Which of these 10 crystals that contain magnesium reaches a formation energy of -0.9738 eV/atom, to within 0.0600 eV/atom? To find out, we run MACE-MPA-0 calculations in MACE, one crystal after another.

Earlier calculations give the mean nearest-neighbour distance of all candidates, collected in the following table.

| candidate | mean nearest-neighbour distance (Å) |
|---|---|
| MgZn2S3 (Imm2) | 2.3748 |
| Mg4Cu4AsP3 (P-43m) | 2.5218 |
| MgCdSe2O8 (C2/m) | 1.7502 |
| MgSc2Ga2 (P4/mbm) | 2.7258 |
| MgSiAs2 (Pna2_1) | 2.4435 |
| MgZn2TeSe2 (Cmc2_1) | 2.5508 |
| CaMg2Sb2 (P-3m1) | 2.9489 |
| MgTi2ZnO6 (R3) | 1.9018 |
| Mg2ZnCuO4 (P4mm) | 2.1233 |
| MgCd2O3 (Cm) | 2.0883 |

The search draws on a trend seen in earlier results for crystals that contain magnesium: a larger mean nearest-neighbour distance mostly comes with a higher formation energy.

First up is MgSc2Ga2. The calculation gives a formation energy of -0.5265 eV/atom. Above target. Going to a smaller mean nearest-neighbour distance, we calculate Mg4Cu4AsP3 (2.5218 Å) and get -0.3355 eV/atom. With Mg4Cu4AsP3, the result moved away from the target. The mean nearest-neighbour distance is a useful guide here, but not a complete one. We need to come down, so we try MgCd2O3, whose mean nearest-neighbour distance of 2.0883 Å is smaller. The calculation gives -1.6727 eV/atom. A linear estimate from the last two results points to a mean nearest-neighbour distance of roughly 2.3149 Å. We take MgZn2S3, at 2.3748 Å the nearest one left, and obtain -1.0102 eV/atom. This is the crystal we were looking for, and the search ends here.